Selecting, from crystals of four elements, a crystal of given formation energy

This section searches 11 crystals of four elements for one whose formation energy equals -0.42 eV/atom, allowing a deviation of 0.10 eV/atom. Each candidate is calculated separately in VASP 6.6.1 with r2SCAN. Earlier calculations provide the volume per atom for every candidate. These values are collected below.

\begin{tabular}{lrr}
\hline
candidate & structure & volume per atom (Å³) \\
\hline
Na2PdBr3Cl & Amm2 & 26.86 \\
Al8Sb3As2P3 & Pm & 24.23 \\
Rb2GePbO4 & C2 & 21.40 \\
Ti2VMoSi4 & Pmmm & 14.02 \\
Al3GaSb3As & R3m & 27.66 \\
ZrHf2NbO8 & P-42m & 10.95 \\
ZrMo2CN2 & P3m1 & 10.92 \\
Cs2InAgF6 & Fm-3m & 18.58 \\
MgIn2N2F2 & F-43m & 14.51 \\
AlGa2In2Sb5 & C222 & 31.48 \\
In4BiSbP2 & Cm & 31.02 \\
\hline
\end{tabular}

For crystals of four elements, previous results suggest that the volume per atom and the formation energy tend to rise together: those with a larger volume per atom mostly have a higher formation energy. This serves as a guide in the present search.

The search begins with Al3GaSb3As, for which the calculation gives -0.31 eV/atom. Since the result exceeds the target, the next candidate is chosen with a smaller volume per atom. This is Al8Sb3As2P3, with a volume per atom of 24.23 Å³, and its calculation yields -0.47 eV/atom. With this result, the crystal sought has been found, the target of -0.42 eV/atom having been met after two runs.